The aim is to find the biaxial strain in the (0001) plane at which InAu9Sn2 (P-6m2) has a volume per atom of 19.811 Å³, within 0.040 Å³. The volume per atom is calculated with PBEsol in GPAW. Only the settings -3, -1.5, 0, +1.5 and +3 % are accessible to the calculations.

A first calculation at 0 % gives 20.137 Å³.

The current value is too high. Since stretching a crystal usually gives it more volume, the next run moves to -3 %, which gives 19.810 Å³. With this result inside the tolerance of the target, the search is complete.